Progress on finding the strain along [1-100] under uniaxial stress that gives Si3C (R3m) the wanted Fermi velocity

Using PBE in Quantum ESPRESSO 7.5, we searched for the strain along [1-100] under uniaxial stress that brings the Fermi velocity of Si3C (R3m) to 7.8 ×10⁵ m/s, with a tolerance of 0.1 ×10⁵ m/s. Only the settings -4.5, -3, -1.5 and 0 % were available for runs, and no values between them have been computed.

At 0 %, the first calculation returned 6.4 ×10⁵ m/s. After the first run, made at an extreme of the range, came out too low, the direction of the search was fixed, and the following run at -3 % produced 7.5 ×10⁵ m/s. From a linear estimate based on the last two runs we expected the target at about -3.8 %, so we ran at -4.5 %, the closest setting available, and obtained 7.8 ×10⁵ m/s. The result matches the target of 7.8 ×10⁵ m/s within the tolerance, and with three runs made the search was finished.

The following table gathers the runs covered so far and keeps them in the order in which they were done.

```json
[
  {"strain (%)": 0, "mean Fermi velocity (×10⁵ m/s)": 6.4},
  {"strain (%)": -3, "mean Fermi velocity (×10⁵ m/s)": 7.5},
  {"strain (%)": -4.5, "mean Fermi velocity (×10⁵ m/s)": 7.8}
]
```